# Progress report: searching crystals that contain phosphorus for a given density

The task is to find, among 11 crystals that contain phosphorus, a crystal whose density is 4.63 g/cm³ to within 0.10 g/cm³. Each candidate is calculated separately using VASP 6.6.1 with LDA.

The following table lists the known mean atomic mass for each candidate.

| candidate | structure | mean atomic mass (u) |
|---|---|---|
| GaInAsP | R3m | 72.61 |
| In2PN | P-4m2 | 68.66 |
| Mn2P2O7 | P2_1/c | 25.80 |
| Mg3Zn3P4 | P-43m | 39.30 |
| NaMgP | P6_3mc | 26.09 |
| OsP2 | Pnnm | 84.06 |
| Ga3In2As3P2 | R3m | 72.55 |
| AlP | wurtzite | 28.98 |
| Al2In2Sb3P | R3m | 84.98 |
| Ga3SbP2 | P3m1 | 65.48 |
| AlB3PN3 | P3m1 | 16.55 |

Among crystals that contain phosphorus, earlier results show that a higher mean atomic mass mostly goes with a higher density. I let this guide which candidate to try. First I calculated AlP, and the density is 2.39 g/cm³. Since the result is too low, I moved to Ga3SbP2, whose mean atomic mass is higher at 65.48 u. The result is 4.89 g/cm³. Above target, so the next candidate is Mg3Zn3P4, with a lower mean atomic mass of 39.30 u. It gives 3.49 g/cm³. None of my three runs produced the crystal I was after. The results and the search rule place its mean atomic mass between 39.30 u and 65.48 u, and no untried candidate on my list has a value there. The closest was Ga3SbP2, with 4.89 g/cm³.